# Search for a target minimum direct gap among crystals that contain antimony

Among 13 crystals that contain antimony, a crystal is sought whose minimum direct gap equals 3.387 eV, within 0.100 eV. Each candidate is calculated in turn with HSE06@PBE in GPAW. The crystal structures were relaxed beforehand with PBE+D3(BJ). Known values of the mean atomic mass for all candidates appear in the table below.

| candidate | structure | mean atomic mass (u) |
|---|---|---|
| Al2B4SbN5 | Amm2 | 24 |
| SbAsI3Cl3 | P3 | 85 |
| InBi2SbTe4S2 | Pm | 123 |
| InSbPN | P3m1 | 70 |
| Bi3SbTe3S3 | Pm | 123 |
| TaSbCl8 | P2 | 59 |
| SbBrO | Pnma | 73 |
| Sb3As5O12 | P1 | 47 |
| Sb2S3 | R-3m | 68 |
| Bi3SbTe5Se | Cm | 147 |
| BiSbS3 | C2/m | 85 |
| SbBr3 | C2/m | 90 |
| Bi2SbAsTe5Se | Pm | 133 |

Among crystals that contain antimony, a higher mean atomic mass has mostly gone with a smaller minimum direct gap in earlier results. The choice of candidate follows this.

Calculation begins with SbBr3, which gives 2.870 eV. This is too low, so a crystal with a lower mean atomic mass comes next: SbBrO, whose mean atomic mass is 73 u. It gives 3.339 eV. With this value inside the tolerance, the search is complete after two runs.